# Matching a required work function within films that contain magnesium

I ask which of 9 films that contain magnesium has a work function of 4.2 eV, within 0.1 eV, and calculate the work function for one candidate at a time with PBE in VASP 6.6.1. For each candidate, the table gives its mean nearest-neighbour distance from earlier calculations.

| candidate | crystal structure | film | mean nearest-neighbour distance (Å) |
|---|---|---|---|
| Mg2Fe3Rh5(110) | – | 11 Å, Mg at the surface | 2.54 |
| Mg5In(10-10) | P-62m | 19.2 Å | 3.14 |
| MgAu(110) | CsCl type | 4.7 Å | 2.80 |
| Li2MgAu2Sn(10-10) | – | 8 Å, Mg at the surface | 2.79 |
| MgNiO2(11-20) | R-3m | 6.0 Å | 2.01 |
| Mg4ZnPd(100) | C2/m | 5.1 Å | 2.79 |
| Mg2Sb3(11-20) | P-3m1 | 4.8 Å | 2.85 |
| MgZn2CuO4(010) | – | 8 Å, Cu at the surface | 1.89 |
| SrMg(110) | CsCl type | 17.8 Å | 3.54 |

Earlier results for films that contain magnesium show that those with a larger mean nearest-neighbour distance mostly have a smaller work function, and I use this to guide the choice.

The first candidate is Mg5In(10-10), and its work function comes out as 3.5 eV. Since the result lies below the target, I choose a candidate with a smaller mean nearest-neighbour distance. It is Li2MgAu2Sn(10-10) (2.79 Å), and the result is 4.0 eV. Drawing a straight line through the two latest results, I expect the target at a mean nearest-neighbour distance of roughly 2.65 Å. Among those left, Mg2Fe3Rh5(110), at 2.54 Å, is nearest, and I obtain 4.2 eV. This crystal meets the target of 4.2 eV, so the search ends here.